We determine the biaxial strain in the (001) plane for which the mean nearest-neighbour distance of PdTe (rock salt) comes to 2.779 Å, within 0.001 Å, by a sequence of calculations with PET-OMat-S in UPET 0.3.1. At settings other than 0, +0.5, +1 and +1.5 %, no runs could be done.

The calculation at 0 % serves as a starting point and gives 2.796 Å.

Since the search began at an end of the range and the result there is too high, only one side of the range is left to examine. The calculation at +0.5 % gives 2.790 Å.

Drawing a straight line through the two most recent results gives an estimate of about +1.42 %. At the nearest available setting, +1.5 %, the value is 2.780 Å.

This lies within the tolerance, and the search ends after three runs.